### Searching crystals of space group R-3 for a wanted formation energy

To find which of 10 crystals of space group R-3 has a formation energy of -3.02 eV/atom within 0.05 eV/atom, we run PBE+U calculations in VASP 6.6.1, one candidate at a time. Below we list the mean atomic mass, which is already available for all candidates.

\begin{tabular}{lr}
\hline
candidate & mean atomic mass (u) \\
\hline
La2NiGeO6 & 50.5 \\
ScCrB2O6 & 21.5 \\
Mn3CdO7 & 35.4 \\
Li3FeF6 & 19.1 \\
Na6Cr6NiO14 & 27.1 \\
LiTi2Ni6O13 & 30.1 \\
AlFeO3 & 26.2 \\
Cr3CoO7 & 29.7 \\
Mn8AgO13 & 34.3 \\
Mn5Cr3O12 & 31.1 \\
\hline
\end{tabular}

Earlier results for crystals of space group R-3 show that those with a higher mean atomic mass mostly have a higher formation energy, which helps guide the choice here.

1. Our first calculation, for LiTi2Ni6O13, yields -1.70 eV/atom.
2. That is too high, so we turn to a crystal with a lower mean atomic mass: Li3FeF6, whose mean atomic mass is 19.1 u. It gives -2.99 eV/atom.

This is the crystal we were looking for, so the search stops here.